Tuning the lattice parameter a of Li2MoGeO6 (R-3) by pressure

Task: find the pressure at which Li2MoGeO6 (R-3) has a lattice parameter a of 4.972 Å (tolerance 0.004 Å). Calculations are run with PBEsol in VASP. Calculations can be carried out at 0, 2, 4, 6 and 8 GPa and at no other settings.

The search begins at 2 GPa, which gives 4.991 Å.

Result so far: too high. It is known that pressure usually shortens the lattice parameters. Accordingly, 6 GPa was run next and gave 4.951 Å.

The linear estimate is about 3.9 GPa. Nearest setting: 4 GPa. Result: 4.971 Å.

This falls within the tolerance, so no further settings were tried.